Candidates: 10 crystals of space group R3. Wanted: a minimum optical phonon frequency of 76.68 cm⁻¹, allowing 4.00 cm⁻¹. Each is calculated in turn with PBEsol in VASP. The candidates and their mean nearest-neighbour distances, known from earlier runs:

```json
[
  {"candidate": "Ru4Si3Ge", "mean nearest-neighbour distance (Å)": 2.40},
  {"candidate": "ZnGeBi2O6", "mean nearest-neighbour distance (Å)": 2.01},
  {"candidate": "Al2S3", "mean nearest-neighbour distance (Å)": 2.22},
  {"candidate": "ScAl2GaO6", "mean nearest-neighbour distance (Å)": 1.90},
  {"candidate": "Li2NbAsO6", "mean nearest-neighbour distance (Å)": 1.90},
  {"candidate": "AlGa3S6", "mean nearest-neighbour distance (Å)": 2.38},
  {"candidate": "ScAlGa2Se6", "mean nearest-neighbour distance (Å)": 2.53},
  {"candidate": "Al2Te3", "mean nearest-neighbour distance (Å)": 2.58},
  {"candidate": "Al2Se3", "mean nearest-neighbour distance (Å)": 2.35},
  {"candidate": "Na2ZrMoO6", "mean nearest-neighbour distance (Å)": 2.02}
]
```

Guide for the search: among crystals of space group R3, the mean nearest-neighbour distance and the minimum optical phonon frequency have mostly moved in opposite directions in earlier results, a larger mean nearest-neighbour distance going with a lower minimum optical phonon frequency. For Al2Se3, taken first, the calculated minimum optical phonon frequency is 50.16 cm⁻¹. Going to a smaller mean nearest-neighbour distance because the value is too low: Al2S3, mean nearest-neighbour distance 2.22 Å, result 78.53 cm⁻¹. Match found: this is the crystal that was looked for. Search closed.